Setting the share of Be replaced by Mg for a given effective hole mass of BeTe (zinc blende)

The question is at which share of Be replaced by Mg the effective hole mass of BeTe (zinc blende) reaches 0.284 mₑ, within 0.009 mₑ. It is answered by r2SCAN+rVV10 calculations in VASP 6.6.1. The runs are restricted to 0, 25, 75 and 100 %.

The first run is made at 100 %, and 0.452 mₑ is obtained. Too high a value was returned by the first run, made at an extreme setting. This left settings on a single side, of which 25 % was taken next. It gave 0.348 mₑ.

The last step went the right way but not far enough, so 0 % is tried next. It gives 0.282 mₑ. This result is accepted, as it falls within the tolerance of the target. The search required three runs.